Our task is to find, among 9 crystals that contain aluminium, a crystal whose bulk modulus is 120.41 GPa, within 4.00 GPa. We use MACE-MPA-0 in MACE and calculate one candidate after another.

From earlier calculations we already know the mean nearest-neighbour distance of each candidate. Here they are:

```json
[
  {"candidate": "TiNb3Al12 (Im-3m)", "mean nearest-neighbour distance (Å)": 2.81},
  {"candidate": "Sc4Al3Cu (Im-3m)", "mean nearest-neighbour distance (Å)": 2.91},
  {"candidate": "Zn4AlInO7 (P6_3/mmc)", "mean nearest-neighbour distance (Å)": 1.98},
  {"candidate": "AlInAg2Se4 (Aem2)", "mean nearest-neighbour distance (Å)": 2.49},
  {"candidate": "MgHfAl2O6 (P-3m1)", "mean nearest-neighbour distance (Å)": 1.91},
  {"candidate": "TiTaAl2 (Pmmm)", "mean nearest-neighbour distance (Å)": 2.79},
  {"candidate": "Al2CoPt (P3m1)", "mean nearest-neighbour distance (Å)": 2.51},
  {"candidate": "Sc2AlGaO6 (P-6m2)", "mean nearest-neighbour distance (Å)": 1.96},
  {"candidate": "TiNbAl3Co3 (R-3m)", "mean nearest-neighbour distance (Å)": 2.64}
]
```

Earlier results tell us something useful about crystals that contain aluminium: when the mean nearest-neighbour distance is larger, the bulk modulus is mostly lower. This guides which candidate we pick.

We start with TiNbAl3Co3. Its bulk modulus comes out as 139.98 GPa. We are above the target, which points to a larger mean nearest-neighbour distance. The next candidate is TiNb3Al12, with a mean nearest-neighbour distance of 2.81 Å, and it gives 119.37 GPa. That is the crystal we wanted. The search ends here.